# Selecting from crystals of three elements by their formation energies

Among 16 crystals of three elements, the task is to identify a crystal whose formation energy equals −1.853 eV/atom within 0.090 eV/atom. Each candidate in turn is calculated with PBE in Quantum ESPRESSO.

The following table gives the mean atomic mass of each candidate, which is known beforehand.

<table>
<tr><th>candidate</th><th>structure</th><th>mean atomic mass (u)</th></tr>
<tr><td>ScAlN2</td><td>I4_1/amd</td><td>25</td></tr>
<tr><td>BaAsP</td><td>P6/mmm</td><td>81</td></tr>
<tr><td>Co2NiRu</td><td>P4/mmm</td><td>69</td></tr>
<tr><td>Al2Co2Pt</td><td>I4/mmm</td><td>73</td></tr>
<tr><td>ZrGeO4</td><td>P2_1/c</td><td>38</td></tr>
<tr><td>Al8Sb3As5</td><td>Cm</td><td>60</td></tr>
<tr><td>IrBiO3</td><td>P4mm</td><td>90</td></tr>
<tr><td>In2CO</td><td>Fd-3m</td><td>64</td></tr>
<tr><td>Li3AsO4</td><td>Pnma</td><td>20</td></tr>
<tr><td>Nb2SiC</td><td>P4/mmm</td><td>56</td></tr>
<tr><td>Ti2CdPb</td><td>Imma</td><td>104</td></tr>
<tr><td>W3MoO12</td><td>Pmmm</td><td>52</td></tr>
<tr><td>CuAg2Sn</td><td>Pmmn</td><td>99</td></tr>
<tr><td>Mn2NF</td><td>R-3m</td><td>36</td></tr>
<tr><td>Al2CuRh</td><td>Heusler</td><td>55</td></tr>
<tr><td>MgSn2O5</td><td>Cmcm</td><td>43</td></tr>
</table>

Earlier results for crystals of three elements indicate that a higher mean atomic mass mostly goes together with a higher formation energy. The choice of candidates was based on this.

Starting with Al8Sb3As5, the calculated formation energy is −0.339 eV/atom.

Since the result lies above the target, the next candidate should have a lower mean atomic mass. This is Li3AsO4, with 20 u, and its calculation gives −1.892 eV/atom.

With this result the search is complete: this crystal is the one that was looked for, and it took two runs to find it.